The task is to find, among 8 crystals that contain selenium, one with a band gap of 0.952 eV, within 0.060 eV. Candidates are calculated one by one with r2SCAN+D4 in VASP. All structures come from an earlier relaxation with PBEsol. The mean atomic mass is known for every candidate. It is given below:

```
candidate     structure  mean atomic mass (u)
Zn2Cd3TeSeS3         P1                 77.07
HgSe           wurtzite                139.78
LiBiSe3            R-3c                 90.57
Cd4TeSe3         P6_3mc                101.77
In2HgSe4            I-4                106.59
BiSb3Te4Se2          Cm                124.26
NaSbSeO             R3m                 59.93
Bi2SeO2          I4/mmm                105.79
```

The choice is guided by earlier results. For crystals that contain selenium, a higher mean atomic mass mostly means a smaller band gap.

The first candidate is HgSe. Its band gap comes out at 0.000 eV. The value falls short. A lower mean atomic mass should help, so Cd4TeSe3 (101.77 u) is next. It gives 1.108 eV. Drawing a straight line through the last two points gives a mean atomic mass near 107.12 u. In2HgSe4, at 106.59 u, is the nearest remaining choice. It yields 0.993 eV. The result matches the target within the tolerance. The search ends with this crystal after three runs.